## On the share of Br replaced by I required for a prescribed Debye temperature of LiBr (rock salt)

At which share of Br replaced by I does the Debye temperature of LiBr (rock salt) come to 211.26 K, within 4.00 K? This is determined from PBEsol calculations carried out in VASP 6.6.1. Within the present scheme, calculations are possible exclusively at 0, 25, 50, 75 and 100 %.

The search begins at 50 %, where the value is 234.63 K.

The first result lies above the target, but the direction in which to proceed cannot be inferred from one run. At 75 %, the value is 219.67 K.

A linear estimate from the last two runs gives about 89 %. Since 100 % is the nearest available setting, it is used next, yielding 208.50 K.

The target, 211.26 K, is thus reached within the tolerance after three runs.

For reference, the runs described above are tabulated below in the sequence in which they were carried out.

| share replaced (%) | elastic Debye temperature (K) |
|---|---|
| 50 | 234.63 |
| 75 | 219.67 |
| 100 | 208.50 |